**Screening crystals that contain indium for a specified mean nearest-neighbour distance**

Sought: one of 10 crystals that contain indium with a mean nearest-neighbour distance of 2.514 Å, within 0.050 Å. Candidates are calculated one at a time with rev-vdW-DF2 in VASP. The following table gives the known mean atomic mass of each candidate.

```
candidate          mean atomic mass (u)
GaIn3S4 (P3m1)                    67.80
In2Pb2Se5 (P-3m1)                115.43
InSe (P-6m2)                      96.90
InBN2 (Pmmn)                      38.41
Al2In2AsN3 (P3m1)                 50.07
InAlN2 (Pmma)                     42.45
InPO3 (R3m)                       38.76
Hf2InN (P6_3/mmc)                121.45
InBr (Cmcm)                       97.36
Ga4In4Se7S (Pm)                   82.69
```

Within crystals that contain indium, earlier results show mean atomic mass and mean nearest-neighbour distance mostly rising together, a higher mean atomic mass with a larger mean nearest-neighbour distance. This guides the search.

For InBN2, the first candidate, the mean nearest-neighbour distance is 1.621 Å. The value lies below the target, so InSe is chosen for its higher mean atomic mass, 96.90 u. It yields 2.673 Å. The last two results, joined by a straight line, suggest a mean atomic mass of about 88.06 u. The nearest candidate still available is Ga4In4Se7S at 82.69 u. It gives 2.527 Å. This meets the target within the tolerance, so the search ends here with this crystal.